For LiCl (rock salt), I want the share of Cl replaced by Br that puts the Young's modulus at 50.32 GPa, within 0.60 GPa. The runs use PBEsol in VASP 6.6.1. The available settings are 0, 25, 50, 75 and 100 %, and I have no runs between them.

I start at 75 %, which gives 49.00 GPa.

That is too low, and from one run I cannot tell which way to go, so I make a second run at 50 %. It gives 51.78 GPa. No setting meets the tolerance. The target of 50.32 GPa lies between the results for 50 % and 75 %, which are neighbours, but neither is close enough. The closest is 75 % with 49.00 GPa, and a straight line between the two results reaches the target at about 63 %.